# Finding a crystal with a chosen band gap among crystals that contain oxygen

The band gap of 12 crystals that contain oxygen is to be calculated with PBEsol in VASP 6.6.1, one candidate at a time, until one meets 2.8 eV within 0.2 eV. The crystal structures used here had been relaxed beforehand with a different method, PBE.

Each candidate's mean atomic mass, already known, appears in the table below.

| candidate | mean atomic mass (u) |
|---|---|
| InCuO2 (R3m) | 53 |
| SnPbO3 (R32) | 75 |
| AlInHgSe2O2 (C2) | 76 |
| Sr2ZrPbO6 (P4/mbm) | 57 |
| Na2MoO4 (spinel) | 29 |
| LaAl2BiO6 (P4/mmm) | 50 |
| BeAlGaO4 (P2_1/m) | 24 |
| SrCaWMoO8 (I-4) | 45 |
| SrCoTeO2 (P4/mmm) | 61 |
| SiO2 (P6_222) | 20 |
| CdSnO3 (R-3) | 56 |
| Sr4Sb2O (I4/mmm) | 87 |

Earlier results for crystals that contain oxygen show that those with a higher mean atomic mass mostly have a smaller band gap, and this guided the choice of candidates.

Starting with SrCoTeO2, the calculated band gap is 0.0 eV. To raise the result, we choose a crystal with a lower mean atomic mass, Na2MoO4 at 29 u, which gives 4.3 eV. From the last two results, a linear estimate suggests a mean atomic mass of about 40 u. Among the remaining crystals, SrCaWMoO8 (45 u) lies nearest and gives 3.7 eV. With the result too high, the search moves to CdSnO3, whose mean atomic mass of 56 u is higher, and obtains 0.9 eV. The straight line through the last two points reaches the target at a mean atomic mass near 49 u, and LaAl2BiO6, whose mean atomic mass of 50 u is closest among those left, yields 2.8 eV. Since this result lies within the tolerance, the crystal is the one sought, and no further candidates were needed.